### Biaxial strain in the (0001) plane as a handle on the mean nearest-neighbour distance of TaNb6N7 (P-6m2)

Here's a search for the biaxial strain in the (0001) plane at which TaNb6N7 (P-6m2) has a mean nearest-neighbour distance of 2.2474 Å (tolerance 0.0020 Å). All runs are PBE, done in VASP 6.6.1. Only -2.4, -1.2, 0, +1.2 and +2.4 % are available as settings for the runs, so intermediate values can't be checked directly.

At 0 %, the first calculation comes out at 2.2341 Å.

The current value is too low, and stretching a crystal usually moves its atoms apart. That makes +1.2 % the sensible next step. It gave 2.2462 Å. Good enough, as it's inside the tolerance, and the search ends there.